For SnSe2 (CdI2 type), the number of layers is varied until the calculated ionisation energy equals 6.54 eV within 0.01 eV. All runs use HSEsol in VASP. All structures had first been relaxed using PBE+D3(BJ), and these calculations start from the relaxed geometries. Calculations are available only at the settings 1, 2, 3 and 4 layers.

The first run, at 2 layers, gives 6.50 eV.

A second point is needed, as the value is too low but one run cannot show which way to go. At 4 layers, the result is 6.42 eV.

Since the previous step led away from the target, the next setting, 1 layer, lies on the opposite side. The result is 6.54 eV.

The target is met at 1 layer, where the calculation gives 6.54 eV. This took three runs.

All of the runs described so far are collected in the following table in the order in which they were made.

| layers | ionisation energy (eV) |
|---|---|
| 2 | 6.50 |
| 4 | 6.42 |
| 1 | 6.54 |